Using the pressure to bring the change in volume per atom of V3MoO8 (Cm) to a chosen value

We used SIESTA with vdW-DF-C09 to work out which pressure gave V3MoO8 (Cm) a change in volume per atom of −4.331 %, allowing 0.200 % either way. Only the settings 3, 6, 9 and 12 GPa are admissible for the calculations.

We started at 6 GPa and got −2.955 %. Since the result was too high and one run said nothing about the direction, the next run went at 12 GPa. It came out at −5.539 %. A straight line through the last two runs reached the target at about 9.2 GPa. The nearest setting available was 9 GPa, and it gave −4.260 %. That fell inside the tolerance, and we were done after three runs.